Here the search runs over 12 crystals of space group Immm. The aim is a net spin moment per atom of 1.02 μB, within 0.08 μB, and each candidate is calculated separately with PBE+U in VASP.

We begin from the volume per atom of the candidates, available from earlier calculations and listed below.

| candidate | volume per atom (Å³) |
|---|---|
| Gd6GaPt2 | 27.10 |
| SrEu3Ta4O14 | 14.11 |
| Gd3Ni4Si2P2 | 16.43 |
| Gd4Sc5Ag5Ge8 | 20.96 |
| Ba3Gd2WO9 | 16.50 |
| Eu2LuRh3Si8 | 17.00 |
| GdZn2In4Cu6 | 16.94 |
| SrCaMn4O8 | 13.57 |
| LaEu2Zn4Pd4 | 20.90 |
| EuFe10Mo2 | 13.51 |
| BaSrV2O7 | 13.38 |
| Sr3CoSb2O9 | 13.30 |

For crystals of space group Immm, previous results indicate that the volume per atom and the net spin moment per atom tend to rise together, those with a larger volume per atom mostly having a larger net spin moment per atom. We use this to pick candidates.

Starting with BaSrV2O7, we find a net spin moment per atom of 0.00 μB. The value falls short, so we pick Ba3Gd2WO9, whose volume per atom is larger at 16.50 Å³. It yields 0.93 μB. A straight line through the last two results puts the target at a volume per atom of about 16.80 Å³. Of the remaining candidates, GdZn2In4Cu6 comes nearest, at 16.94 Å³, and it gives 0.00 μB. Against expectation, GdZn2In4Cu6 ends up further from the target. The volume per atom is a guide, not a law, and the search continues. To bring the value up, we move to a larger volume per atom and take LaEu2Zn4Pd4, at 20.90 Å³. The calculation gives 1.30 μB. This is too high, so the next candidate should have a smaller volume per atom: Eu2LuRh3Si8, with a volume per atom of 17.00 Å³. It gives 1.00 μB. Its result lies within the tolerance of the target, so this is the crystal sought, found after five runs.